## Screening crystals of two elements for a wanted band gap

Here there are 9 crystals of two elements, and the goal is the one whose band gap comes to 2.6 eV, within 0.1 eV. Each candidate is calculated separately with SCAN, using GPAW. The starting point is a set of structures relaxed with HSE06, a different method from the one behind these results.

To guide the choice, this is the mean atomic mass of every candidate, already known:

| candidate | structure | mean atomic mass (u) |
|---|---|---|
| SiO2 | P6_322 | 20.03 |
| WO3 | ReO3 type | 57.96 |
| SnSe2 | Fd-3m | 92.22 |
| SnO2 | P6_322 | 50.24 |
| ZnS | P6_3mc | 48.72 |
| Ga2Ru | Fddd | 80.17 |
| SnS2 | Fd-3m | 60.94 |
| TiO2 | I4_1/amd | 26.62 |
| GeS2 | I-42d | 45.58 |

What guides the choice is a trend in earlier results for crystals of two elements: where the mean atomic mass is higher, the band gap is mostly smaller. First up is WO3, which gives 1.0 eV. The value is too low. The next choice is therefore GeS2, which has a lower mean atomic mass of 45.58 u, and its result is 3.0 eV. Drawing a straight line through the last two points, the target should sit near a mean atomic mass of 48.06 u. The closest remaining candidate is ZnS, at 48.72 u, which gives 2.6 eV. So the search stops here, since this crystal is the one we were after, found after three runs.